Selecting crystals of two elements by band gap

We calculate the band gap of 12 crystals of two elements one after the other with r2SCAN in VASP, until a value lies within 0.300 eV of 3.422 eV. Lattice parameters and atomic positions were fixed at the values from an HSE06+D3 relaxation. The mean atomic mass of each candidate is already known and listed below.

| candidate | structure | mean atomic mass (u) |
|---|---|---|
| WS2 | P6_3/mmc | 83 |
| CO2 | Pbcn | 15 |
| Se2C | Pbcn | 57 |
| AsSe2 | C2 | 78 |
| Bi2Te3 | R-3m | 160 |
| SO2 | Aea2 | 21 |
| CS2 | Pbcn | 25 |
| MoSe2 | P6_3/mmc | 85 |
| CO2 | rutile | 15 |
| CF4 | C2/c | 18 |
| HgO | Pnma | 108 |
| As2Se3 | C2/m | 77 |

The search draws on a trend seen earlier for crystals of two elements: a higher mean atomic mass mostly comes with a smaller band gap.

The search begins with MoSe2, which gives 1.030 eV. Below target, so the search moves to Se2C, with a lower mean atomic mass (57 u), and obtains 2.542 eV. Linear estimate from the last two results: a mean atomic mass of about 41 u. Nearest remaining candidate: CS2 (25 u). Result: 3.389 eV. CS2 meets the target with 3.389 eV, after three runs.